Which of 10 point defects in crystals that contain selenium has a change in volume per atom of -1.047 %, within 0.100 %? The change in volume per atom is calculated for one candidate at a time, with r2SCAN+D3(BJ) in the unnamed plane-wave code.

The distance to the site's neighbours of every candidate is known from earlier calculations. Here they are.

| candidate | crystal structure | defect | mean distance to neighbours (Å) |
|---|---|---|---|
| TaMo3Se2S6 | Pm | N-doped, cell of 24 atoms | 1.9916 |
| Bi3SbTe3Se3 | Cm | Pb-doped, cell of 30 atoms | 3.1310 |
| TiSe5 | Cmcm | 5% Bi | 2.8535 |
| NbSn2Se3S3 | P3m1 | Cl-doped, cell of 36 atoms | 2.7593 |
| GeSeS | P-3m1 | In-doped, cell of 24 atoms | 2.5681 |
| GaIn3Te2Se2 | P3m1 | 8.33% Si | 2.5629 |
| Cd3TeSe2 | P3m1 | 12.5% P | 2.4886 |
| W2SeS3 | P-3m1 | 4.17% As | 2.5257 |
| ZrSe3 | P2_1/m | Al-doped, cell of 32 atoms | 2.3526 |
| Sn2TeSeS2 | Cm | Br-doped, cell of 24 atoms | 2.9379 |

For point defects in crystals that contain selenium, those with a larger distance to the site's neighbours mostly have a larger change in volume per atom. This guides the choice.

First candidate: Cl-doped NbSn2Se3S3. Result: 1.028 %.

This is too high, so we need a smaller distance to the site's neighbours. Al-doped ZrSe3 has 2.3526 Å. Its result is -3.136 %.

Linear estimate for the distance to the site's neighbours: about 2.5566 Å. Nearest remaining candidate: GaIn3Te2Se2 with 8.33% Si, with 2.5629 Å. Result: -1.096 %.

This is the crystal we were looking for.